## Adjusting the pressure to reach a target volume per atom in SnPb3S4 (Cmmm)

For SnPb3S4 (Cmmm), a volume per atom of 25.157 Å³ is wanted, with a tolerance of 0.100 Å³. The pressure is changed from run to run, and the volume per atom is calculated each time with PBEsol in VASP 6.6.1. It should be kept in mind that runs are possible at 0, 1.5, 3, 4.5 and 6 GPa and at no other settings.

First, the calculation is run at 1.5 GPa, giving 24.590 Å³.

So far the result is too low. It is known that pressure lowers the volume per atom. Accordingly, 0 GPa is tried next, and 25.178 Å³ is obtained.

This is within the tolerance, so the search is complete.

By interpolation between the runs, a value of exactly 25.157 Å³ is expected at about 0.05 GPa.